## Finding the biaxial strain in the (0001) plane that gives GaInO3 (R3c) a chosen minimum direct gap

In this search, the setting that changes is the biaxial strain in the (0001) plane, and the goal is a minimum direct gap of 1.77 eV for GaInO3 (R3c), within 0.01 eV. All runs use PBE in VASP. The atomic positions and cell shapes come from an earlier relaxation with PBEsol, a different method from the one used for the values themselves. Only the following settings can be computed: -0.8, 0, +0.8 and +1.6 %.

Starting at 0 %, the calculation returns 1.85 eV. The value is above the target, but from one run we cannot yet tell which way the setting should change. A second run at -0.8 % gives 1.91 eV. Drawing a straight line through the two most recent results points to about +1.07 %. We take the closest setting, +0.8 %, and get 1.77 eV. That result lies within the tolerance, and the search ends here, after three runs.